For Si7SnC8 (R3m), the biaxial strain in the (0001) plane is sought at which the density equals 3.98 g/cm³ to within 0.01 g/cm³. Each run uses PET-OMat-S+D3(BJ) in UPET 0.3.1. Calculations are available only at -1, -0.5, 0, +0.5 and +1 %.

We start at +0.5 %, which gives 3.87 g/cm³.

It is known that stretching a crystal usually lowers its density. With the value so far too low, the search moves to -0.5 %, which yields 3.94 g/cm³.

A linear estimate from the last two runs places the target near -1.07 %. The closest setting that can be run is -1 %, and it gives 3.98 g/cm³.

With this result inside the tolerance, the search is complete after three runs.

The table below lists all runs described above, in the order in which they were performed.

```
strain (%)  density (g/cm³)
0.5                    3.87
-0.5                   3.94
-1                     3.98
```